The mean nearest-neighbour distance of Ba3FeN3 (P6_3/m) as a function of biaxial strain in the (0001) plane

For Ba3FeN3 (P6_3/m), we seek the biaxial strain in the (0001) plane that brings the mean nearest-neighbour distance to 2.180 Å, allowing a deviation of 0.002 Å. The values come from VASP calculations with PBEsol. Calculations are available at -4.5, -3, -1.5 and 0 % and at no other settings.

We begin at 0 %, where the calculation yields 2.188 Å.

So far the result is too high. It is known that stretching a crystal usually moves its atoms apart, and this points the search toward -1.5 %. The value there is 2.181 Å.

With this result inside the tolerance, the search stops here, having taken two runs.